The question was which of 8 crystals that contain aluminium came to a band gap of 0.7 eV, within 0.1 eV. Candidates were calculated one after the other with LDA in CP2K.

Values of mean nearest-neighbour distance from earlier calculations, one per candidate:

| candidate | mean nearest-neighbour distance (Å) |
|---|---|
| ScAl2In2N5 (C2/m) | 2.10 |
| AlGaIn2P4 (P-4m2) | 2.40 |
| AlGa4In3As8 (Pm) | 2.47 |
| AlGa4InP6 (P3m1) | 2.36 |
| AlNiCu (P3m1) | 2.43 |
| Al2PN (P-6m2) | 2.09 |
| Al2GaB3Sb6 (P3m1) | 2.38 |
| Sc2Al3BN6 (P3m1) | 1.82 |

Earlier results for crystals that contain aluminium showed that those with a larger mean nearest-neighbour distance mostly had a smaller band gap. This guided the choice of candidates.

The search began with ScAl2In2N5. Result: 2.0 eV. The last result was above the target. Next was AlNiCu, chosen for its larger mean nearest-neighbour distance of 2.43 Å, and it gave 0.0 eV. A straight line through the last two results put the target at a mean nearest-neighbour distance of about 2.31 Å. Of those left, AlGa4InP6 came nearest (2.36 Å) and gave 0.9 eV. From a straight line through the last two points, the target lay at a mean nearest-neighbour distance of about 2.38 Å. Al2GaB3Sb6, at 2.38 Å, was the closest match left, and it gave 0.0 eV. The search ended without a match. The results so far and the rule guiding the search indicated that the wanted crystal should have a mean nearest-neighbour distance between 2.36 Å and 2.38 Å, but none of the untried candidates fell in that range. The closest result was that of AlGa4InP6, at 0.9 eV.